At what biaxial strain in the (100) plane does the volume per atom of SiGe (C2/m) come to 22.195 Å³, within 0.050 Å³? Calculations with PBE in GPAW 26.7.0 answer this. The available settings are limited to -1.5, -0.75, 0, +0.75 and +1.5 %.

The first calculation is done at -1.5 %. It comes out at 21.589 Å³. Our current value is too low, and stretching a crystal usually gives it more volume. The search therefore moves to -0.75 %, which gives 21.836 Å³. A straight line through the last two runs reaches the target at about +0.34 %. The nearest setting available is 0 %, which gives 22.093 Å³.

The step was in the right direction, so we keep going and run at +1.5 %. The result is 22.618 Å³. Between 0 % and +1.5 % the value passes the target. Trying +0.75 %, inside that range, we get 22.351 Å³. The target of 22.195 Å³ sits between the results for 0 % and +0.75 %, two neighbouring settings, but neither comes within the tolerance. The search therefore ends with no setting found. The closer result belongs to 0 % at 22.093 Å³, and a straight line between the two gives about +0.30 % as the point where the target would be met.